Which pressure gives SiS2 (P3_221) a lattice parameter a of 5.5695 Å, to within 0.0100 Å? Runs with HSE06 in the unnamed code settle the question. Only the settings 0, 1.5, 3 and 4.5 GPa are available for runs.

The first run, at 0 GPa, gives 5.7692 Å. So far the result is too high. We know that pressure usually shortens the lattice parameters. This tells us which side to search, and the next run uses 3 GPa, which gives 5.6006 Å. The last step went the right way but not far enough, so the next run goes further, to 4.5 GPa. It gives 5.5337 Å. The target of 5.5695 Å lies between the results for 3 GPa and 4.5 GPa, which are neighbours among the available settings. Neither result falls within the tolerance, so the search ends without a match. The closest is 3 GPa with 5.6006 Å, and linear interpolation puts the target at about 3.7 GPa.